## Setting the density of TeO2 (fluorite) by adjusting the pressure

Using the unnamed code at the PBE level, I search for the pressure that brings the density of TeO2 (fluorite) to 6.86 g/cm³, with a tolerance of 0.03 g/cm³. I could only run calculations at -2, -1, 0, 1.8, 4.2, 9, 18, 30, 45 and 60 GPa, so the answer is restricted to these settings.

I start at 0 GPa and obtain 6.79 g/cm³. At this point my result was too low. It is known that pressure raises the density, so the next setting I chose was 30 GPa, and it yielded 7.79 g/cm³. A linear estimate from the last two points gives about 2.1 GPa. I therefore run at 1.8 GPa, the nearest available setting, and get 6.86 g/cm³. This is close enough to 6.86 g/cm³ to meet the tolerance, and I stopped there.